# Finding the biaxial strain in the (0001) plane that gives Zr6FeTe2 (P-62m) its target in-plane stress

This memo tracks a search: for Zr6FeTe2 (P-62m), what biaxial strain in the (0001) plane brings the in-plane stress to 4.700 GPa within 0.600 GPa? Each run uses PBE in Quantum ESPRESSO 7.5. Keep in mind that the calculations can only be done at -3, -1.5, +1.5 and +3 %.

We start at +1.5 % and get 3.072 GPa. So far the result is too low. We know that more stretching needs more tensile stress, so that points to +3 % as the next setting. It gives 5.938 GPa. Neither +1.5 % nor +3 % gets within the tolerance, although the target of 4.700 GPa lies between their results. The closer of the two is +3 % (5.938 GPa). Drawing a straight line between them, the target would be reached at roughly +2.4 %.